For SiC (P3m1), we are looking for the biaxial strain in the (0001) plane that gives an in-plane stress of 7.947 GPa within 0.800 GPa. Each run is a PBEsol calculation in Quantum ESPRESSO. For now, the set of settings we can run is limited to -1.5, -0.75, +0.75 and +1.5 %.

Starting from +0.75 %, we get 4.034 GPa. Our current value is too low, and more stretching needs more tensile stress. That tells us which side to search, so the next setting was +1.5 %, giving 7.818 GPa. That is within the tolerance, so the search ends here after two runs.